Which of 9 crystals that contain selenium has a bulk modulus of 48.11 GPa within 0.80 GPa? The bulk modulus is calculated with rVV10 in the unnamed plane-wave code, one candidate at a time.

Values of volume per atom for all candidates, taken from earlier calculations, are as follows.

| candidate | structure | volume per atom (Å³) |
|---|---|---|
| GeSe | R3m | 24.66 |
| TaW3Se2S6 | P3m1 | 19.62 |
| Ge3SnTeSe3 | Pm | 27.27 |
| Sc2Ge2Se5 | P-3m1 | 24.38 |
| Ga4TeSe2S | Cm | 26.30 |
| GaAsP2Se6 | R3 | 26.17 |
| MoSe2 | CdI2 type | 21.22 |
| MgGa2Se4 | R-3m | 25.14 |
| Mo4Te3Se3S2 | P3m1 | 22.39 |

For crystals that contain selenium, earlier results indicate that the bulk modulus is mostly lower where the volume per atom is larger. This guides the choice.

The search begins with Ga4TeSe2S, with a bulk modulus of 30.20 GPa. A smaller volume per atom should raise the result, so Mo4Te3Se3S2 (22.39 Å³) is calculated next, giving 46.75 GPa. A linear estimate from the last two results places the target at a volume per atom of about 22.07 Å³. The closest remaining candidate is MoSe2, at 21.22 Å³, which gives 47.71 GPa. This crystal matches the target of 48.11 GPa within tolerance and is the one sought, found after three runs.